Here the question is at what pressure the change in volume per atom of Sr2MgNb2PbO9 (P-3m1) comes to −8.6 % within 0.4 %, and it is answered by PBE calculations run in the unnamed code. Runs are restricted to 5, 10, 15 and 20 GPa.

The search begins at 5 GPa, where the result is −3.3 %.

Here the opening run sat at a limit of the range and came out too high. The search therefore turns to the remaining side, where 10 GPa gives −6.1 %.

A straight line through the last two runs reaches the target at about 14.5 GPa. The nearest available setting is 15 GPa, which gives −8.5 %.

Since this is within the tolerance, no further runs are needed, and the search is complete after three runs.